We search 10 crystals that contain titanium for a band gap of 3.458 eV within 0.100 eV, computing one candidate at a time with BEEF-vdW in VASP. All calculations use geometries relaxed beforehand with HSE06.

You start from the known mean atomic masses of the candidates, listed below.

```
candidate             mean atomic mass (u)
TiO2 (P6_3/mmc)                      26.62
CaTiO3 (I4/mcm)                      27.19
Ca2Ti2S3O3 (Fmm2)                    32.01
Na2TiZnSe3S (Cm)                     53.52
TiSi3O8 (P3m1)                       21.68
Na4TiZn2SnSe6S2 (Cm)                 57.95
TiSiO4 (P6_3mc)                      23.32
Ca2Ti2SO5 (Fmm2)                     28.79
Ca2Ti2S5O (Fmm2)                     35.22
Ti3SiO8 (P3m1)                       24.97
```

The choice follows a trend from earlier results for crystals that contain titanium. Where the mean atomic mass is higher, the band gap is mostly smaller.

1. You start with Na2TiZnSe3S, which gives 0.679 eV.
2. The value is too low. Next is Ca2Ti2S3O3, whose mean atomic mass of 32.01 u is lower, and the result is 0.743 eV.
3. To raise the value, you take TiSi3O8, with a lower mean atomic mass (21.68 u), and obtain 4.323 eV.
4. A straight line through the last two results puts the target at a mean atomic mass of about 24.18 u. Of the candidates left, Ti3SiO8 comes nearest with 24.97 u, and it gives 3.417 eV.

The value is close enough to 3.458 eV, so this crystal is the answer.